Searching among crystals of space group P4mm that contain carbon for a given elastic constant C11

The goal is a crystal with an elastic constant C11 of 512.01 GPa, within 10.00 GPa, from among 16 crystals of space group P4mm that contain carbon. Each candidate is computed separately using MACE-MPA-0 in MACE 0.3.16.

Earlier calculations provide the following formation energy for the candidates.

| candidate | formation energy (eV/atom) |
|---|---|
| GdB5C | −0.37 |
| Hf3MoC2N2 | −1.09 |
| LuFeBC | −0.25 |
| Hf3CrC2N2 | −1.09 |
| HfTiCN | −1.37 |
| Ta4CBr | −0.09 |
| Nb3Mo3C4 | −0.28 |
| Mn3Zn2Cr3C2 | −0.01 |
| ScFeBC | −0.28 |
| TiMoCN | −0.77 |
| CeB5C | −0.44 |
| YFeBC | −0.23 |
| ScMnBC | −0.29 |
| ScCoBC | −0.37 |
| KTi2PC | −0.43 |
| TiCr2WC2 | −0.35 |

In earlier results for crystals of space group P4mm that contain carbon, the formation energy and the elastic constant C11 mostly move in opposite directions: a higher formation energy comes with a lower elastic constant C11. The search uses this.

LuFeBC is calculated first and gives an elastic constant C11 of 181.14 GPa.

To raise the value, a candidate with a lower formation energy is taken: Hf3MoC2N2, at −1.09 eV/atom. The result is 501.16 GPa.

Since the value is too low, the search moves to a lower formation energy. HfTiCN, with −1.37 eV/atom, gives 513.17 GPa.

This is the crystal sought. The search ends after three runs.